At what share of S replaced by Se does the band gap of AlInS3 (R32) come to 0.237 eV, within a tolerance of 0.060 eV? Calculations with PBEsol in PySCF are used to find out. Calculations for this entry are available only at 0, 16.7, 50 and 83.3 %.

Starting at 16.7 %, the calculation gives 1.093 eV.

The result is above what is sought. To learn which way the setting should change, a second calculation is done at 83.3 %, which gives 0.206 eV. This meets the target of 0.237 eV within the tolerance, and the search is complete.